The task is to find the strain along [100] under uniaxial stress at which B3PN2 (I-4m2) has a volume per atom of 7.76 Å³, within 0.01 Å³. The calculations use PBEsol in Quantum ESPRESSO. The available settings are limited to 0, +1.5, +3 and +4.5 %.

A first calculation at 0 % yields 7.60 Å³. So far the value is too low. It is known that stretching a crystal usually gives it more volume. This points to +1.5 % as the next setting. The result is 7.68 Å³.

By a straight line through the last two results, the target lies at about +3.0 %. The nearest setting available is +3 %. There the result is 7.76 Å³. This matches the target of 7.76 Å³ within the tolerance. The search stops here.